Which of 12 crystals of space group Fm-3m has a minimum direct gap of 4.4 eV within 0.3 eV? Candidates are calculated one at a time with GLLB-SC in GPAW. Before these calculations, all structures had been relaxed with r2SCAN.

The candidates and their known mean atomic mass values are as follows.

```
candidate  mean atomic mass (u)
Na3InF6                   29.78
K2HfF6                    41.19
Mg2ZrPbO6                 44.30
K2PbF6                    44.38
Cs2KScI6                 111.13
Rb2HfI6                  123.43
Rb2PtCl6                  64.30
K2AgSbF6                  42.18
Cs2GeCl6                  61.24
K2AgSbI6                 106.92
Cs2AgPCl6                 61.74
K2GeF6                    29.42
```

For crystals of space group Fm-3m, earlier results show that those with a higher mean atomic mass mostly have a smaller minimum direct gap. The next candidate is chosen on this basis. Starting with K2PbF6, the calculated minimum direct gap is 6.5 eV. The last value is too high. Moving to a higher mean atomic mass, the next candidate is Cs2AgPCl6, with 61.74 u. It gives 2.7 eV. Joining the last two results by a straight line gives a mean atomic mass of roughly 53.97 u for the target. The closest candidate left is Cs2GeCl6, with 61.24 u. It gives 4.3 eV. The target of 4.4 eV is met by this crystal, and the search stops here.